The task is to find, among 12 crystals that contain iodine, a crystal with a band gap of 3.60 eV, to within 0.10 eV. Each candidate is calculated separately with PBE+D3 in CP2K. Before the calculations, each structure was relaxed using PBEsol.

For guidance we use the mean atomic mass, which is known for all candidates:

| candidate | mean atomic mass (u) |
|---|---|
| Bi4PIO4 (C2/m) | 105.78 |
| Rb2LuAgI6 (Fm-3m) | 121.52 |
| K2LuAgI6 (Fm-3m) | 112.24 |
| BaI2 (Pnma) | 130.38 |
| Na2LuAgI6 (Fm-3m) | 109.02 |
| NaLiAg6I8 (F-43m) | 105.77 |
| Cs2RbI3 (I4/mmm) | 122.00 |
| NaAg3I4 (P-43m) | 106.78 |
| BaIF (P4/nmm) | 94.41 |
| Cs2LuAgI6 (Fm-3m) | 131.01 |
| LiAg3I4 (P-43m) | 104.77 |
| LiAlPI (P6_3mc) | 47.95 |

Among crystals that contain iodine, a higher mean atomic mass has mostly gone with a larger band gap in earlier results. The search uses this to choose candidates.

First we calculate Rb2LuAgI6: the band gap is 2.18 eV.

We need a higher value and therefore a higher mean atomic mass. The next candidate, BaI2 (130.38 u), yields 3.58 eV.

This crystal meets the target of 3.60 eV, and the search stops here.